Calculations with PET-OMat-S+D3(BJ) in UPET 0.3.1 are used to find at which biaxial strain in the (11-20) plane the density of GaN (wurtzite) equals 5.931 g/cm³, within 0.020 g/cm³. Calculations are available only at 0, +1.2, +2.4 and +3.6 %.

The first run, at 0 %, gives 6.037 g/cm³.

So far the value is too high. It is known that stretching a crystal usually lowers its density, and this points to +1.2 % as the next setting. The calculation there gives 5.932 g/cm³.

The result is within the tolerance, and with that the search is complete after two runs.